At which strain along [0001] under uniaxial stress does the transverse strain of Li4Mg2SnPb (R-3m) reach -0.065 %, within 0.010 %? Calculations with PBE in GPAW can answer this. Runs were possible at a fixed set of settings only. These were -3, -1.5, +1.5 and +3 %.

The search begins at +3 %, with a result of -0.141 %. The current value is too low. Here the physics helps, since a crystal that is stretched in one direction usually shrinks across it. The next setting is therefore +1.5 %. It gives -0.062 %. That is within the tolerance, and the search ends. The runs suggest, by interpolation, that -0.065 % itself is reached at about +1.56 %.